I want the biaxial strain in the (001) plane at which BaSrHfTiO6 (Pmm2) has a band gap of 2.56 eV, to within 0.01 eV. To find it, I run LDA calculations in VASP. Runs are only possible at -4.5, -3, -1.5 and 0 %.

Starting at 0 %, I get 2.48 eV. Starting from the extreme setting gave a value that is too low, so I move inward to −3 %. The result is 2.65 eV.

A linear estimate from the last two runs puts the target at about −1.4 %. I use the nearest setting, −1.5 %, and obtain 2.56 eV. That is close enough to the target of 2.56 eV, and I stop.